For AlCuAsCl (R3m), the biaxial strain in the (0001) plane is to be found at which the minimum direct gap comes to 1.51 eV, with a tolerance of 0.01 eV. The runs are done with PBEsol+U in VASP. Runs may be carried out at -2.4, -1.2, 0, +1.2 and +2.4 %, and at no other settings.

First, 0 % is tried. This gives 1.41 eV. This is too low, and with one run it is not yet known which way to go. A second run is made at -2.4 %, giving 1.19 eV. From a straight line through the last two results, the target is expected near +1.1 %. The run is made at +1.2 % and gives 1.48 eV. The direction was right, but the step was too short. A run further on, at +2.4 %, gives 1.53 eV. A setting that meets the tolerance was not found. The results at +1.2 % and +2.4 %, which are neighbours among the available settings, lie on either side of 1.51 eV, and the one at +2.4 % is closest, with 1.53 eV. By linear interpolation, 1.51 eV would be reached at about +1.9 %.